This search looks for the share of I replaced by Te that gives CdHgI4 (P-4m2) a lattice parameter c of 13.31 Å, to within 0.20 Å. Each run is a MACE-MPA-0+D3(BJ) calculation in MACE 0.3.16. Runs can be made at 0, 6.25, 12.5 and 25 % only.

The search starts at 6.25 %. This gives 12.68 Å. This lies below the target. To find the direction, a run at 0 % follows. It yields 12.48 Å. A straight line through the last two runs reaches the target at about 25.9 %. The nearest available setting is 25 %. It gives 13.69 Å. The last two runs define a straight line. It meets the target at about 17.1 %. The next run is at 12.5 %, the nearest setting. The result is 12.90 Å. No available setting met the tolerance. The target of 13.31 Å lies between the results for 12.5 % and 25 %, but neither is close enough. The closer result came from 25 %, with 13.69 Å. A straight line between the two results reaches 13.31 Å at about 19.0 %.